The question considered is which of 9 crystals that contain niobium reaches a formation energy of −2.5389 eV/atom, with a tolerance of 0.0900 eV/atom. The formation energy is computed candidate by candidate, with PBE in GPAW 26.7.0.

For every candidate, the mean atomic mass is available in advance, as shown here.

| candidate | structure | mean atomic mass (u) |
|---|---|---|
| Ta3NbP4 | Pmm2 | 95.0 |
| NbAl2Ni | Heusler | 51.4 |
| NbSbO4 | Pnna | 46.4 |
| HfNb5C5 | Cm | 63.9 |
| BaZrNbPbO6 | P4mm | 62.5 |
| NbGe2Pb2C | P3m1 | 110.8 |
| KNa2Nb3O9 | P3m1 | 33.9 |
| NbSnPb2Se6 | P4/mmm | 110.0 |
| NbN | wurtzite | 53.5 |

For crystals that contain niobium, earlier results indicate that mean atomic mass and formation energy mostly rise together. Candidates with a higher mean atomic mass are therefore expected to have a higher formation energy.

The first candidate is Ta3NbP4, with a formation energy of −0.9778 eV/atom.

As the result exceeds the target, the next candidate should have a lower mean atomic mass. NbAl2Ni, with 51.4 u, yields −0.1612 eV/atom.

NbAl2Ni moved the result away from the target, showing that the mean atomic mass is not all that matters. As the result exceeds the target, the next candidate should have a lower mean atomic mass. KNa2Nb3O9, with 33.9 u, yields −2.5250 eV/atom.

This value lies within the tolerance, which identifies the crystal sought. The search stops after three runs.